**Which of the point defects in crystals that contain scandium has the wanted defect formation energy**

Which of 16 point defects in crystals that contain scandium has a defect formation energy of 3.2 eV, within 0.3 eV? To find out, I calculated the defect formation energy for one candidate at a time. I used MACE-MPA-0 in MACE 0.3.16.

For each candidate, the outward shift of the neighbours is already known from earlier work. The table shows these values.

```
candidate   crystal structure                                                                                            defect  mean outward shift of neighbours (Å)
Y2ScGaN4                  R3m                                                         Y vacancy (site 1 of 2), cell of 31 atoms                                  0.14
Sc2PBr3                P4/mmm                                                  P-on-Br antisite (2-fold site), cell of 24 atoms                                 -0.12
ScAl2InN4                P3m1                                                        Al vacancy (site 2 of 2), cell of 31 atoms                                  0.34
Sc2GaInN4                P3m1                                                               Ga-on-In antisite, cell of 32 atoms                                 -0.17
ScNbInC                P6_3mc                                                               Nb-on-In antisite, cell of 32 atoms                                 -0.01
YSc4N5                   C2/m                                                        Sc vacancy (site 2 of 2), cell of 49 atoms                                  0.18
YScN2                    Pmmn                                                N vacancy (next to 4 Sc and 2 Y), cell of 31 atoms                                  0.12
Sc2AlGaN4                 I-4                                                                      Al vacancy, cell of 31 atoms                                  0.32
ScAl3Ga4N8                 Pm                                                        Al vacancy (site 3 of 3), cell of 31 atoms                                  0.32
LiScO2               I4_1/amd                                                                      Sc vacancy, cell of 31 atoms                                  0.18
ScAl2GaP4              P4/mmm  P vacancy (next to 4 Al, 1 Ga and 1 Sc), +3% biaxial strain in the (001) plane, cell of 31 atoms                                  0.18
ScAl3O6                    R3                                                         O vacancy (site 1 of 2), cell of 39 atoms                                  0.12
ScInPt                  P-62m                                                                      In vacancy, cell of 26 atoms                                 -0.21
YScAlN3                  C2/m                                                 Al-on-Sc antisite (site 2 of 2), cell of 36 atoms                                 -0.07
YSc2GaN4                 Pmmm                                                                      Sc vacancy, cell of 31 atoms                                  0.13
ScGaCu2O4               P-3m1                                                                      Ga vacancy, cell of 31 atoms                                  0.19
```

Among point defects in crystals that contain scandium, a larger outward shift of the neighbours mostly goes with a higher defect formation energy. This is known from earlier results. It helps us choose the next candidate.

I started with the Sc vacancy in YSc2GaN4. The calculation gives 7.1 eV.

This is too high. The next choice is the Nb-on-In antisite in ScNbInC, which has a smaller outward shift of the neighbours of -0.01 Å. Its result is 1.2 eV.

Since the value is too low, the search moves to a larger outward shift of the neighbours. The next candidate is the N vacancy in YScN2, with 0.12 Å. It gives 3.0 eV.

The result lies within the tolerance. This crystal is the answer, found after three runs.